At which biaxial strain in the (100) plane does the band gap of ZnCdSeS (Pmm2) reach 0.826 eV, within 0.010 eV? Runs with PBEsol in VASP 6.6.1 answer this. Runs are restricted to 0, +0.75, +1.5 and +2.25 %, and the search is confined to these settings.

First, 0 %: the run gives 0.899 eV. The first run used the setting at one end of the range, and its result was too high. Only settings on one side remain, so the next run used +1.5 %, which gave 0.739 eV. Drawing a straight line through the last two results puts the target near +0.68 %. The run at +0.75 %, the nearest setting, gives 0.822 eV. This is within the tolerance. The search is complete after three runs.

Taken together, the runs form the sequence shown in the table below, from first to last.

| strain (%) | band gap (eV) |
|---|---|
| 0 | 0.899 |
| 1.5 | 0.739 |
| 0.75 | 0.822 |